Finding the strain along [001] under uniaxial stress at which FeNi (P4/mmm) reaches a target Fermi velocity

This search varies the strain along [001] under uniaxial stress for FeNi (P4/mmm) until its Fermi velocity comes within 0.01 ×10⁵ m/s of 5.02 ×10⁵ m/s. Each run uses r2SCAN in VASP. Runs are possible only at 0, +1, +2 and +3 %.

The first try uses 0 % and yields 4.93 ×10⁵ m/s. The opening run takes an extreme setting. Its value comes out too low, so only the settings on one side stay in play. Next is +2 %, which gives 5.10 ×10⁵ m/s. A straight line through the last two results puts the target at roughly +1.1 %. At +1 %, the nearest setting available, the value is 5.02 ×10⁵ m/s. With 5.02 ×10⁵ m/s at +1 %, the search ends after three runs.